## Dependence of the volume per atom of ZrO2 (Pca2_1) on share of Zr replaced by Hf

Calculations with r2SCAN+D3(BJ)-ATM in the unnamed plane-wave code locate the share of Zr replaced by Hf that brings the volume per atom of ZrO2 (Pca2_1) to 11.08 Å³, within 0.01 Å³. Results are available solely for 0, 25, 50, 75 and 100 %.

The search starts at 75 %, with 11.13 Å³.

The result exceeds the target, and a single run fixes no direction, so a trial at 100 % is made, giving 11.07 Å³.

This meets the target within the tolerance and concludes the search.